Which pressure gives AlNi (CsCl type) a Fermi velocity of 7.514 ×10⁵ m/s, within 0.010 ×10⁵ m/s? We answer this with PBE calculations in SIESTA. All structures here are relaxed beforehand with r2SCAN. We treat the settings as a discrete list: 0, 4, 8 and 12 GPa. A run at any value outside this list is not possible.

A first calculation at 0 GPa gives 7.341 ×10⁵ m/s. Our first choice is the setting at one end of the range, and the result is too low. Only one side is left to search. We continue with 4 GPa, which gives 7.428 ×10⁵ m/s.

The last two runs, joined by a straight line, put the target at about 8.0 GPa. We take 8 GPa as the nearest setting and find 7.508 ×10⁵ m/s. The result matches 7.514 ×10⁵ m/s within the tolerance, which ends the search.